I looked for the biaxial strain in the (001) plane that brings the density of GaIn2Se3 (C2/m) to 5.958 g/cm³, within 0.006 g/cm³, using PBE+D3(BJ) in Quantum ESPRESSO 7.5 and trying one setting after another. The settings open to us are -4.5, -3, -1.5 and 0 %, and no other values can be run.

At 0 %, the first calculation came out at 5.974 g/cm³.

With the first run at the very end of the range and its value too high, there was just one direction left to go. −1.5 % came next and gave 5.959 g/cm³. Since this lies within the tolerance, the search was complete after two runs.